**Finding the pressure that gives InP (zinc blende) the wanted volume per atom**

We're searching for the pressure that gives InP (zinc blende) a volume per atom of 25.0 Å³, plus or minus 0.1 Å³, by running PET-MAD-S 1.6 in UPET at several settings. Runs exist for 0, 2, 4 and 8 GPa. Those are the only settings we can pick from.

The first run, at 0 GPa, gives 25.7 Å³.

The value so far is too high. We know that pressure lowers the volume per atom, so the next setting should lie on the side that corrects this. That points to 2 GPa, which gives 25.0 Å³. Since this is within the tolerance of the target value, there is no need for another run.